Using PET-MAD-S 1.6 in UPET, we determine the share of C replaced by Ge at which SiC (zinc blende) attains a volume per atom of 10.574 Å³, to within 0.600 Å³. We compute this quantity only at 0, 25, 50, 75 and 100 %.

We start at 25 % and obtain 12.538 Å³. This is too high, and a single run does not show which way to go, so we add a second run at 50 %, which gives 14.962 Å³.

A linear estimate from the last two runs puts the target near 5 %, so we run at 0 %, the closest available setting, and obtain 10.348 Å³. This result lies within the tolerance, and the search ends.

The complete set of runs, in the order we ran them, is as follows.

| share replaced (%) | volume per atom (Å³) |
|---|---|
| 25 | 12.538 |
| 50 | 14.962 |
| 0 | 10.348 |